### Finding the biaxial strain in the (0001) plane at which Rb4TiPtF12 (P-3m1) reaches a given effective electron mass

Using PBEsol in VASP, we search for the biaxial strain in the (0001) plane at which the effective electron mass of Rb4TiPtF12 (P-3m1) lies within 0.01 mₑ of 3.39 mₑ. The setting cannot be varied freely here, because results can be obtained at -2.4, -1.6, -0.8 and 0 % and at no other values.

Our first run is made at -0.8 %, and it gives 3.44 mₑ.

The value is above the target. Since one run alone does not show the direction, we try -1.6 % next and obtain 3.39 mₑ. That is close enough to 3.39 mₑ to meet the tolerance, and the search is therefore finished.